This section records a search for the biaxial strain in the (0001) plane that brings the density of NiO (R-3m) to 6.794 g/cm³, with a tolerance of 0.020 g/cm³. All runs use PBE in VASP. Calculations are available only at the following settings: -1.5, 0, +1.5 and +3 %.

The search begins at −1.5 %, which gives 6.825 g/cm³.
The next run uses +1.5 % and gives 6.653 g/cm³. This choice follows from the value so far being too high, since stretching a crystal usually lowers its density.
Since the target falls between the values at −1.5 % and +1.5 %, 0 % is tried next. It gives 6.738 g/cm³.
Between the adjacent settings −1.5 % and 0 % the result passes through the target of 6.794 g/cm³, but neither value is within the tolerance, so no setting is found. Of the two, −1.5 % comes closest, at 6.825 g/cm³. By linear interpolation the target corresponds to approximately −1.0 %.